I looked for a crystal among 11 selenium vacancies whose defect formation energy is 3.55 eV to within 0.09 eV, computing one at a time with rVV10 in the unnamed plane-wave code. Each candidate's maximum shift of a host atom, from earlier calculations:

| candidate | crystal structure | defect | max. shift of a host atom (Å) |
|---|---|---|---|
| W2Se3S | P3m1 | Se vacancy (site 1 of 3), cell of 23 atoms | 0.11 |
| GeSnTeSe | Pm | Se vacancy (next to 3 Ge), cell of 31 atoms | 0.85 |
| Hf2TeSeS2 | P3m1 | Se vacancy, cell of 23 atoms | 0.04 |
| Sn2TeSeS2 | P1 | Se vacancy (site 1 of 2), cell of 23 atoms | 0.56 |
| Ta2Sn3Se10 | C2/m | Se vacancy (site 2 of 5), cell of 29 atoms | 0.44 |
| NbWSe4 | P-6m2 | Se vacancy (next to 3 Nb), cell of 23 atoms | 0.39 |
| MnBi2Te2Se2 | Cm | Se vacancy (next to 3 Bi), cell of 27 atoms | 0.25 |
| PtMo3Se8 | Pmm2 | Se vacancy (site 1 of 4), cell of 23 atoms | 0.17 |
| W3MoSe8 | Imm2 | Se vacancy (site 4 of 4), cell of 23 atoms | 0.08 |
| AuSe | C2/m | Se vacancy (site 1 of 2), cell of 23 atoms | 0.85 |
| GeSb2Se4 | R3m | Se vacancy (site 1 of 4), cell of 27 atoms | 0.41 |

Going by past results for selenium vacancies, those with a larger maximum shift of a host atom mostly show a lower defect formation energy, and the candidate is chosen accordingly. First up: the Se vacancy in Ta2Sn3Se10, giving 1.83 eV. As the value fell short of the target, the Se vacancy in Hf2TeSeS2, whose maximum shift of a host atom is smaller at 0.04 Å, was calculated next and gave 3.78 eV. Joining the last two results by a straight line, the target falls at a maximum shift of a host atom of about 0.09 Å. Next is the Se vacancy in W3MoSe8, at 0.08 Å: 2.86 eV. The search stops here with no candidate found. Both the data so far and the guiding rule point to a maximum shift of a host atom between 0.04 Å and 0.08 Å. No untried crystal has one in that range. The closest after three runs was the value for the Se vacancy in Hf2TeSeS2, 3.78 eV.